Among 15 crystals that contain oxygen, one with an elastic constant C12 of 133.1 GPa within 5.0 GPa is sought. The calculations use rigid-ion Morse in LAMMPS, one candidate at a time. Earlier calculations already provide mean nearest-neighbour distance for all candidates, summarised in this table.

| candidate | structure | mean nearest-neighbour distance (Å) |
|---|---|---|
| SiGeO4 | I-4m2 | 1.8147 |
| MgCr4NiO8 | F-43m | 1.9833 |
| MgZn5O6 | R3 | 1.9629 |
| Mg2Zn2Ge3SnO12 | R3 | 1.9057 |
| TiSiO4 | R-3m | 1.6752 |
| ZrMn2GeO6 | R3 | 1.9679 |
| Mg4MnO5 | I4/mmm | 2.1126 |
| SnSiO4 | I-4m2 | 1.8405 |
| Mg2TiSnO6 | R3 | 1.9757 |
| ZnAl2O4 | spinel | 1.9142 |
| Ba3Zr2O7 | I4/mmm | 2.2664 |
| SrZrO3 | cubic perovskite | 2.2515 |
| Ba3Sn2O7 | I4/mmm | 2.2359 |
| SrZn3O4 | R-3m | 2.1700 |
| Sr3ZnO4 | Pm-3m | 2.5011 |

For crystals that contain oxygen, earlier results indicate that elastic constant C12 mostly falls where mean nearest-neighbour distance is larger. The search uses this to pick candidates.

A first calculation on ZnAl2O4 yields 194.7 GPa.

Since the result is too high, SrZn3O4 is chosen next for its larger mean nearest-neighbour distance of 2.1700 Å, and it gives 105.1 GPa.

From the last two results, a straight line points to a mean nearest-neighbour distance of about 2.0901 Å. Closest to that is Mg4MnO5, with 2.1126 Å, which gives 90.8 GPa.

This moved away from the target. Clearly mean nearest-neighbour distance is not the only factor, as Mg4MnO5 shows, and the search continues. Since the result is too low, MgZn5O6 is chosen next for its smaller mean nearest-neighbour distance of 1.9629 Å, and it gives 135.5 GPa.

This crystal is the one that was looked for, and the search ends here.